Finding the thickness of a film with (001) faces at which Fe (bcc) reaches a target net spin moment per atom

The question here is at which thickness of a film with (001) faces the net spin moment per atom of Fe (bcc) reaches 2.56 μB, within 0.02 μB. Calculations with PBE in VASP are used to answer it. Relaxed structures were taken from a prior step with PBEsol. Only the settings 4.3, 7.2, 10.1 and 12.9 Å were available for the runs.

With 12.9 Å as the first setting, the result is 2.36 μB. Because the opening run already used the outermost setting and came out too low, the search could move in one direction only. The next run used 10.1 Å, with the result 2.43 μB. The last step went the right way but not far enough, so the next run is at 7.2 Å, further on. It gives 2.57 μB. The tolerance is satisfied at this point, which concludes the search.